The target is a density of 7.94 g/cm³ for Bi2Te2Se (R3m), within 0.01 g/cm³. I varied the strain along [1-100] under uniaxial stress and calculated each setting with PBE+D3(BJ) in VASP. At the moment the only settings I can compute are -1.6, -0.8, 0, +0.8 and +1.6 %.

The first run, at 0 %, gives 7.89 g/cm³.

The current value is too low. The relevant fact here is that stretching a crystal usually lowers its density. Following it, the next setting is -0.8 %. That run gives 7.92 g/cm³.

From the last two runs, a linear estimate gives about -1.33 %. The closest available choice is -1.6 %. The result there is 7.94 g/cm³.

That is close enough to the target of 7.94 g/cm³, and I stopped there.